At which biaxial strain in the (001) plane does the strain normal to the plane of Ba2ScNbO6 (Fm-3m) reach -0.4 %, within 0.1 %? Calculations with PET-OMat-S+D3(BJ) in UPET 0.3.1 answer this. Calculations can be done at -1.6, -0.8, +0.8 and +1.6 % and at no other setting.

Starting at -1.6 %, the result is 1.0 %. It is known that a crystal that is stretched in a plane usually gets thinner across it. With the current value too high, the search continues at -0.8 %, which yields 0.5 %. A straight line through the two latest results crosses the target near +0.64 %. The closest available setting is +0.8 %, and it yields -0.5 %. With this value the target of -0.4 % is met, and no further run is needed.